# Finding a target maximum zone-centre phonon frequency without LO shift among crystals that contain germanium

I tried to identify which of 11 crystals that contain germanium has a maximum zone-centre phonon frequency without LO shift matching 277 cm⁻¹ within 10 cm⁻¹. For this I ran PET-OMat-S calculations in UPET, one candidate at a time. Earlier calculations give the mean nearest-neighbour distance for every candidate. I list them below.

```
candidate,mean nearest-neighbour distance (Å)
GeSn2S3 (P-3m1),2.8353
GeBi2Te2Se2 (I-4m2),2.9401
ZrPdGe2 (Pmc2_1),2.6223
Mn5FeGe2 (Amm2),2.5258
NiMoSiGe (P2_1/m),2.3559
Cr3GeO8 (Pmmm),1.9190
In2GeS4 (I-4m2),2.5494
GePb3C2 (Pm),2.3979
TiWGe (P-62m),2.6086
MnCoNiGe (F-43m),2.4981
FeCo3Si3Ge (R3),2.3155
```

My choice was guided by a trend in earlier results for crystals that contain germanium: those with a larger mean nearest-neighbour distance mostly have a lower maximum zone-centre phonon frequency without LO shift. The first candidate I calculated was Cr3GeO8, and its maximum zone-centre phonon frequency without LO shift came out as 744 cm⁻¹. To bring the result down, I went to TiWGe, which has a larger mean nearest-neighbour distance (2.6086 Å). Its result was 302 cm⁻¹. I drew a straight line through my last two results, which reaches the target at a mean nearest-neighbour distance of roughly 2.6476 Å. I therefore chose ZrPdGe2, whose mean nearest-neighbour distance is 2.6223 Å, and got 229 cm⁻¹. In the end, the search gave no crystal in the range I needed. My results and the search rule placed the wanted mean nearest-neighbour distance between 2.6086 Å and 2.6223 Å, and none of the candidates still open to me has a value there. The nearest result I obtained belongs to TiWGe, with 302 cm⁻¹.